Selecting one of the crystals that contain nitrogen by its band gap

The problem is to find which of 10 crystals that contain nitrogen has a band gap of 2.05 eV, within 0.20 eV. The band gap is calculated with revPBE in ABINIT 10.8.3, for one candidate at a time. The crystal structures used here had previously been relaxed with PBE. The table below gives the mean atomic mass of every candidate, which is known beforehand.

```
candidate  structure  mean atomic mass (u)
InN         wurtzite                  64.4
YAl2GaN4        P3m1                  33.6
Sc3AlN4           Pm                  27.2
GaInAsN         P3m1                  68.4
Nb2SiN3        P-3m1                  42.7
CdSnN2         P-4m2                  64.8
Mg2SiGeN4         Pc                  25.7
MgSnN2         P-4m2                  42.8
AlN         wurtzite                  20.5
Si5GeN8           Pm                  23.2
```

For crystals that contain nitrogen, earlier results indicate that the band gap is mostly smaller where the mean atomic mass is higher. The choice of candidate is guided accordingly.

1. Starting with Nb2SiN3, we obtain 0.00 eV.
2. Too low a value calls for a lower mean atomic mass. The next candidate is AlN, at 20.5 u, and it yields 4.11 eV.
3. A straight line through the last two results puts the target at a mean atomic mass of about 31.6 u. Of the remaining candidates, YAl2GaN4 comes nearest (33.6 u), and it gives 2.12 eV.

This crystal is therefore the one sought, and the search ends here.